**Setting the share of Te replaced by Se to reach a chosen lattice parameter b in GaTe (single layer)**

This section looks at the lattice parameter b of GaTe (single layer). We look for the share of Te replaced by Se where it equals 6.87 Å, within 0.03 Å. All runs use PBEsol in GPAW. The runs are limited to 0, 25, 50, 75 and 100 %.

We start at 75 %. The result is 6.62 Å.

The result is too low. One run is not enough to show the direction. So we also run at 25 %, which gives 6.88 Å. This is within the tolerance of the target, so the search ends.